Which strain along [001] under uniaxial stress gives MgZnW2O8 (P2) a density of 7.46 g/cm³, within 0.01 g/cm³? Runs with PET-OMAD-S+D3(BJ) in UPET are used to find it. Runs are available only at -2.4, -1.2, 0, +1.2 and +2.4 %.

The first setting is 0 %. It gives 7.53 g/cm³. The last result was too high. The next setting was chosen on the side indicated by a known effect. That effect is that stretching a crystal usually lowers its density. With +1.2 %, the value is 7.49 g/cm³. The last two runs, joined by a straight line, point to about +2.1 %. The next run is at +2.4 %, the nearest setting. It gives 7.46 g/cm³. The search finished after three runs. The last result is within the tolerance.